**Search among crystals of space group P6_3/mmc that contain oxygen for a target minimum direct gap**

This section describes a search among 14 crystals of space group P6_3/mmc that contain oxygen for a minimum direct gap of 1.960 eV, with a tolerance of 0.100 eV. Calculations are performed with LDA in VASP 6.6.1, one candidate at a time. The following table lists the formation energy of every candidate, as known from earlier calculations.

| candidate | formation energy (eV/atom) |
|---|---|
| InCuO2 | -1.40 |
| LiAlO2 | -2.89 |
| NaTaO2 | -2.61 |
| YAlO3 | -3.68 |
| MgO | -3.05 |
| ScInO3 | -2.87 |
| LuAuO2 | -2.48 |
| Zn2AlInO5 | -2.25 |
| ScAuO2 | -2.52 |
| SrO | -3.03 |
| LiScO2 | -3.18 |
| RbLiO | -1.57 |
| LiTaO2 | -2.77 |
| LiInO2 | -1.93 |

In earlier results for crystals of space group P6_3/mmc that contain oxygen, the minimum direct gap is mostly smaller when the formation energy is higher. The selection of candidates is based on this.

The calculation of ScInO3 is carried out first and gives 2.462 eV. The last result exceeds the target. A candidate with a higher formation energy is therefore calculated: ScAuO2 (-2.52 eV/atom), which yields 1.795 eV. A linear estimate from the last two results places the target near a formation energy of -2.61 eV/atom. The closest remaining candidate is NaTaO2, at -2.61 eV/atom, which yields 1.500 eV. The calculation of NaTaO2 does not follow the rule of thumb, as the result moved away from the target. Other factors besides the formation energy are thus involved, and the search continues. A lower formation energy is sought in the next candidate because the last result lies below the target. This leads to LiTaO2, with -2.77 eV/atom, which gives 1.915 eV. The target is thereby met within the tolerance, and this crystal is taken as the one looked for.